Shear strain between [001] and [110] as a means to set the minimum direct gap of ZnS (zinc blende)

For ZnS (zinc blende), the minimum direct gap is to reach 1.91 eV, within 0.01 eV. The shear strain between [001] and [110] needed for this is found with LDA calculations in CP2K. The calculations cover only the settings 0, +2.25, +4.5 and +6.75 %.

The first setting is 0 %. It gives 2.06 eV. Too high a result at the end of the range leaves only one direction open. The first run gave such a result. The next run therefore uses +2.25 %. It yields 1.99 eV. A linear estimate from the last two runs puts the target near +4.8 %. The closest available setting is +4.5 %, which gives 1.91 eV. This is within the tolerance. The search ends here.